Using rVV10 in VASP, we look for a crystal with a volume per atom of 12.489 Å³, within 0.900 Å³, among 12 crystals that contain magnesium. The candidates are calculated one by one. We already know the mean atomic mass of all candidates. They are listed below.

| candidate | structure | mean atomic mass (u) |
|---|---|---|
| MgSc | CsCl type | 34.63 |
| MgTiO3 | I4/mcm | 24.03 |
| Mg3Sb2As2P2 | Cmm2 | 58.69 |
| MgH2O2 | P-3m1 | 11.66 |
| MgC2 | rutile | 16.11 |
| MgPbSe2 | P3m1 | 97.36 |
| MgGe3O4 | Amm2 | 38.27 |
| MgSn3O4 | Amm2 | 55.55 |
| Mg2FeBr5Cl | P3m1 | 59.94 |
| MgGa2Se4 | R-3m | 68.52 |
| Mg2Bi2Te5 | P-3m1 | 122.73 |
| MgZn3O4 | R-3m | 35.56 |

To choose the next candidate, we use a trend seen in earlier results for crystals that contain magnesium: those with a higher mean atomic mass mostly have a larger volume per atom. We start with MgSn3O4. Its volume per atom is 18.444 Å³. The value is too high, so we choose MgSc, which has a lower mean atomic mass of 34.63 u. The calculation gives 22.915 Å³. The result for MgSc is further off, although the rule of thumb said otherwise. This shows that the mean atomic mass does not tell the whole story. We go on. Since we are above the target, we move to a lower mean atomic mass and try MgC2, with a mean atomic mass of 16.11 u. This gives 12.912 Å³. We are within the tolerance now, so the search stops here with this crystal after three runs.